The aim here is to find the strain along [1-100] under uniaxial stress for which GaN (wurtzite) has an electronic permittivity of 6.021, within 0.007, using PBE calculations in VASP. Runs are limited to -1, 0, +1 and +2 %, and no intermediate settings are available.

The initial calculation at 0 % yields 6.002. This is too low, and a single run does not show which way to go, so a second run is made at +1 %. It gives 6.039. The target of 6.021 falls between the results obtained for 0 % and +1 %, two adjacent settings, and both miss it by more than the tolerance. The search therefore ends with +1 % as the closest setting, at 6.039. A straight line through the two results reaches the target near +0.5 %.